Search among crystals of space group P3m1 for a target maximum zone-centre phonon frequency without LO shift

Task: find which of 16 crystals of space group P3m1 has a maximum zone-centre phonon frequency without LO shift of 367.62 cm⁻¹, within 8.00 cm⁻¹. The maximum zone-centre phonon frequency without LO shift is calculated for one candidate at a time with Stillinger-Weber in LAMMPS 22 Jul 2025. The candidates and their bulk moduli, as obtained in earlier calculations, are listed here.

\begin{tabular}{lr}
\hline
candidate & bulk modulus (GPa) \\
\hline
Zn3CdTe3Se & 53.31 \\
Cd2Hg6Se3S5 & 61.29 \\
Zn4Cd4Te5S3 & 59.90 \\
CdHg2Te2Se & 45.14 \\
Hg6Se5S & 54.12 \\
Zn3Hg3TeS5 & 87.85 \\
Hg4TeS3 & 59.55 \\
Cd6TeSeS4 & 56.77 \\
Zn3Hg3Te4Se2 & 48.83 \\
CdHg4S5 & 67.00 \\
Zn4Cd4Te7Se & 50.73 \\
Zn2Cd2Te3Se & 51.41 \\
Hg2TeS & 50.61 \\
Hg3Te2S & 48.75 \\
Cd5HgTeSe5 & 50.36 \\
Cd3Hg3Te5Se & 44.11 \\
\hline
\end{tabular}

In earlier results for crystals of space group P3m1, bulk moduli and maximum zone-centre phonon frequencies without LO shift mostly moved in the same direction: a higher bulk modulus, a higher maximum zone-centre phonon frequency without LO shift. This trend guides the selection here. The first candidate is Hg2TeS. Its maximum zone-centre phonon frequency without LO shift comes out as 328.79 cm⁻¹. The value falls short of the target. Next is Hg4TeS3, which has a higher bulk modulus (59.55 GPa). Result: 341.45 cm⁻¹. The result is too low. Cd2Hg6Se3S5, with a higher bulk modulus (61.29 GPa), follows and gives 358.06 cm⁻¹. Too low. Moving to a higher bulk modulus, CdHg4S5 (67.00 GPa) is calculated and yields 368.77 cm⁻¹. This crystal meets the target, and no further candidates need to be checked.